### Search for a target minimum direct gap among crystals that contain platinum

The aim is to find, among 9 crystals that contain platinum, a crystal whose minimum direct gap equals 5.12 eV to within 0.10 eV. Candidates are evaluated successively by G0W0@PBE calculations with VASP 6.6.1. The crystal structures were relaxed beforehand with PBEsol. The following table gives the known mean atomic mass for all candidates.

| candidate | mean atomic mass (u) |
|---|---|
| Cs2PtCl6 (Fm-3m) | 74.8 |
| Sr2PtSeO6 (C2/m) | 54.5 |
| ScPtSb (half-Heusler) | 120.6 |
| Cs2Pt3Se2S2 (Fmm2) | 119.2 |
| TiPtSn (half-Heusler) | 120.6 |
| Na2PtCl6 (Fm-3m) | 50.4 |
| ZrPtSi (half-Heusler) | 104.8 |
| ZnPtF6 (R-3) | 46.8 |
| Ti2Pt2SiGe (P-4m2) | 97.8 |

As earlier results for crystals that contain platinum show, candidates whose mean atomic mass is higher usually have a minimum direct gap that is smaller. The search is steered by this trend.

The first candidate is ScPtSb, with a calculated minimum direct gap of 0.92 eV. The result being too low, the search proceeds to ZnPtF6, whose mean atomic mass of 46.8 u is lower. It returns 5.12 eV. This crystal is therefore the one sought, and the search ends after two runs.